**Tuning the strain normal to the plane of GeSnC14 (P-4m2) by biaxial strain in the (001) plane**

For GeSnC14 (P-4m2), the biaxial strain in the (001) plane is varied until the strain normal to the plane comes to 0.5 % within 0.1 %. Method: LDA, program: CP2K. No settings other than -1, -0.5, +0.5 and +1 % can be run.

At +0.5 %, −0.2 % is obtained. Because a crystal that is stretched in a plane usually gets thinner across it, and the value obtained so far is too low, the search was moved to −0.5 %. This run gave 0.2 %. A straight line through the last two runs reaches the target at about −1.25 %. The nearest available setting, −1 %, gives 0.5 %. The value is within the tolerance, and the search was stopped here, after three runs.